### Choosing the strain along [100] under uniaxial stress that gives Al2GaNi9 (P4/mmm) a wanted mean nearest-neighbour distance

The question is at which strain along [100] under uniaxial stress the mean nearest-neighbour distance of Al2GaNi9 (P4/mmm) reaches 2.442 Å, within 0.002 Å. Calculations with LDA in VASP 6.6.1 answer it. The only settings that can be computed are 0, +1, +2 and +3 %.

At 0 %, the first run gives 2.464 Å. With the starting setting at the edge of what is available and its result above the target, the search can only proceed in one direction. It moves to +2 %, where the calculation returns 2.446 Å. The change was in the right direction. It was too small. A run further on, at +3 %, gives 2.437 Å. Between +2 % and +3 % the result passes the target of 2.442 Å. Neither of these neighbouring settings lands within the tolerance. There is no further setting between them. The closest is +2 %, giving 2.446 Å. Linear interpolation places the target at about +2.4 %.